We have 15 crystals of space group C2/m. We want one with a volume per atom of 11.2 Å³, give or take 0.5 Å³. Each candidate is calculated separately with PET-MAD-S 1.6 in UPET. We already know the mean atomic mass of each candidate. They are shown in the table below.

| candidate | mean atomic mass (u) |
|---|---|
| Ba2TaBiO6 | 76.06 |
| InCuF4 | 42.39 |
| RbCu3S2 | 56.70 |
| K4AgAuP2 | 65.40 |
| YSc2AlN4 | 32.73 |
| Cd3TeS2 | 88.16 |
| Cd8Te4Se3S | 104.92 |
| AlCu | 45.26 |
| WMoSi4 | 65.36 |
| NaAu3S2 | 113.00 |
| Zr6CN5 | 52.45 |
| Li3Al2Bi2 | 70.39 |
| NbVGa6 | 70.27 |
| Y2Sc3N5 | 38.27 |
| Zr4Ta3N7 | 71.84 |

For crystals of space group C2/m, a higher mean atomic mass mostly goes with a larger volume per atom. Earlier results show this. It helps us pick the next candidate.

The first candidate is Li3Al2Bi2. Its volume per atom comes out as 23.6 Å³. This result is too high. So we pick a crystal with a lower mean atomic mass. We choose YSc2AlN4, whose mean atomic mass is 32.73 u. It gives 11.5 Å³. This crystal is the one we wanted. The search ends after two runs.